### Determination of the strain along [1-100] under uniaxial stress at which AlFeBi2O6 (R3) attains a specified volume per atom

For AlFeBi2O6 (R3), the strain along [1-100] under uniaxial stress is to be found at which the volume per atom equals 12.29 Å³ within 0.01 Å³. Runs are made with PBE in VASP. Runs are limited to the following settings: -1.2, 0, +1.2 and +2.4 %.

At 0 %, a value of 12.27 Å³ is obtained. A value that is too low has been obtained up to this point. Given that stretching a crystal usually gives it more volume, the next run is made at +2.4 %. The result is 12.43 Å³.

Between 0 % and +2.4 % the target must be crossed, so +1.2 % is taken next, with the result 12.32 Å³. The results for 0 % and +1.2 %, two adjacent settings, bracket the target of 12.29 Å³, yet neither lies within the tolerance, so no setting can be given. Of the two, 0 % comes closest, with 12.27 Å³. The target is reached at about +0.5 % when a straight line is drawn between the two results.